At which biaxial strain in the (0001) plane does the minimum direct gap of AlGa5N6 (R3) come to 2.33 eV? The tolerance is 0.01 eV. To answer this, I ran LDA calculations in CP2K. The atomic positions and cells were relaxed with r2SCAN beforehand. Results can be computed for -2.4, -1.6, -0.8 and 0 %, but not for any other setting.

The search begins at 0 %. Here the result is 2.24 eV. The first result, taken at the outermost setting, was under the target. The search can only move one way from there, so −0.8 % followed, giving 2.28 eV. A linear estimate from the last two runs puts the target near −1.80 %. The closest setting I can use is −1.6 %. The result there is 2.31 eV. The last two runs define a straight line. This line reaches the target at roughly −2.13 %. The run at the nearest setting, −2.4 %, gives 2.33 eV. This value is close enough to 2.33 eV. No further runs are needed.